The question was at which strain along [010] under uniaxial stress the volume per atom of Ga2O3 (C2/m) reaches 10.886 Å³, within 0.006 Å³. It was answered by calculations with SevenNet-0+D3(BJ) in SevenNet 0.13.0. Only 0, +1, +2 and +3 % are available as settings for these runs.

A first run was made at 0 % and gave 10.757 Å³. The run so far gave a value that is too low, and stretching a crystal usually gives it more volume. This points towards +1 %, which was run next and gave 10.800 Å³. A straight line through the last two runs reaches the target at about +3.0 %. The nearest available setting, +3 %, was run next and gave 10.886 Å³. The target of 10.886 Å³ is met within the tolerance, so no further runs were needed.